Search over pressure for a target density in H4C9N2O (C2/m)

Calculations with rVV10 in the unnamed code are used to find the pressure at which the density of H4C9N2O (C2/m) equals 1.74 g/cm³ to within 0.02 g/cm³. Runs can only be made at the following settings: 0, 1, 2 and 4 GPa.

At 0 GPa, the first calculation yields 1.69 g/cm³.

Status: the value is too low. It is known that pressure raises the density. Setting 1 GPa lies on the side this indicates, and its result is 1.77 g/cm³.

Between 0 GPa and 1 GPa there is no further setting to try, and the target of 1.74 g/cm³ sits between their results without either being close enough. The nearest value is 1.77 g/cm³, from 1 GPa. Interpolation between the two points puts the target at about 0.6 GPa.